Here we search 15 crystals that contain thallium for a longitudinal speed of sound of 4.669 km/s within 0.080 km/s. We run PET-MAD-S 1.6 calculations in UPET 0.3.1, one candidate after the other.

The table below lists the mean atomic mass of each candidate, which is already known.

| candidate | structure | mean atomic mass (u) |
|---|---|---|
| Tl4C3 | R-3m | 122 |
| TlAgSe2 | I-42d | 118 |
| Y6Tl2SiC | Fm-3m | 98 |
| TlPt5Pb | P4/mmm | 198 |
| Mg10AlTl | C2 | 40 |
| Mg10InTl | C2 | 47 |
| Tl2BiSbTe4 | C2/m | 156 |
| TlCl | Cmcm | 120 |
| Ga2Tl2SeS3 | Pm | 90 |
| Tl5CuSe8 | P-42m | 123 |
| Tl2SnAs2S6 | P-3 | 79 |
| InTlPN | R3m | 91 |
| Mg10GaTl | C2 | 43 |
| TlSbF8 | Amm2 | 48 |
| GaInTl2Se4 | I-42m | 114 |

Earlier results for crystals that contain thallium suggest a trend: a higher mean atomic mass usually comes with a lower longitudinal speed of sound. The choice of candidates follows this trend.

The first candidate is Mg10GaTl, and its longitudinal speed of sound comes out as 4.321 km/s. Since we are below the target, we move to a lower mean atomic mass. The candidate is Mg10AlTl (40 u), and it gives 4.693 km/s. The calculation for Mg10AlTl gives 4.693 km/s, which meets the target. In all, the search took two runs.